We sought the biaxial strain in the (010) plane at which ScTi3C4 (Cmmm) had an in-plane stress of 7.0 GPa, within 2.0 GPa, and answered the question with PBEsol in Quantum ESPRESSO 7.5. No settings other than -3, -1.5, +1.5 and +3 % could be used for the runs.

The first run, at -3 %, gave -19.9 GPa. The current result was too low. As more stretching needs more tensile stress, the setting was moved to +1.5 %, where the value came out at 7.6 GPa.

This result met the target of 7.0 GPa within the tolerance, which ended the search after two runs. An interpolation between the runs placed a value of exactly 7.0 GPa at about +1.40 %.